# Crystals that contain sulfur screened by band gap

The target was a band gap of 2.69 eV, within 0.09 eV, among 12 crystals that contain sulfur. Each candidate was calculated separately with HSE06@PBE in GPAW. The geometries used here came from an earlier relaxation with PBEsol.

For all candidates, the mean atomic mass had been known in advance:

```
candidate,structure,mean atomic mass (u)
Zn5TeSe2S2,Imm2,67.7
Ca2Zn2SO3,Pmm2,36.4
Cd4HgS5,Cm,81.1
Mg3ZnS2O2,Cmmm,29.3
RbLiS,P4/nmm,41.5
Li2YBiS4,C2/m,55.0
Rb2KNaS6,Cm,42.5
ZrHfS4,P2_1/c,66.3
Cd2HgSe2S,I-4m2,102.6
Mg3Zn5Se4S4,Pm,52.7
Zn4TeSeS2,I-42m,66.5
ZrSn3S8,R-3m,58.7
```

In earlier results for crystals that contain sulfur, those with a higher mean atomic mass had mostly shown a smaller band gap. The candidates were selected on this basis.

First, Mg3ZnS2O2 was calculated, giving 3.67 eV.

The value lay above the target. Li2YBiS4, with a higher mean atomic mass of 55.0 u, was calculated next and gave 2.63 eV.

This crystal was the one sought, and no further candidates were examined.